At which pressure does CoSi2 (fluorite) have a volume per atom of 12.308 Å³, within 0.010 Å³? We answer this question with PBEsol calculations in VASP 6.6.1. The calculations are possible at 0, 1.5, 3 and 4.5 GPa and at no other setting.

The first run, at 0 GPa, gives 12.497 Å³. The current value is too high, and pressure lowers the volume per atom. The next setting is therefore 1.5 GPa. It returns 12.403 Å³. The last two runs suggest, by a straight line, that the target lies at about 3.0 GPa. We therefore run at 3 GPa, the closest available choice, and get 12.313 Å³. This meets the target of 12.308 Å³ within the tolerance, and the search finishes after three runs.